At which pressure does Ge2SnPb5C4 (P3m1) have a density of 9.51 g/cm³? We accept a deviation of 0.01 g/cm³. The calculations use LDA in CP2K 2026.2. The available settings are 0, 0.5, 1 and 2 GPa. No other values can be used.

At 1 GPa, the first run gives 9.38 g/cm³.

The current value is too low. Because pressure raises the density, the next setting is 2 GPa. This run gives 9.51 g/cm³.

We are close enough to 9.51 g/cm³ now, so we stop. In total we made two runs.